The question is which biaxial strain in the (001) plane brings the volume per atom of NiAs2 (Pnnm) to 16.18 Å³, within 0.02 Å³. Calculations with PBEsol in Quantum ESPRESSO answer it. The set of possible settings is limited to 0, +0.8, +1.6 and +2.4 %.

Run one is at 0 %. It gives 16.06 Å³. The value so far is too low. It is known that stretching a crystal usually gives it more volume. This points to +0.8 %. The run there gave 16.18 Å³. This is close enough to 16.18 Å³. The search is complete.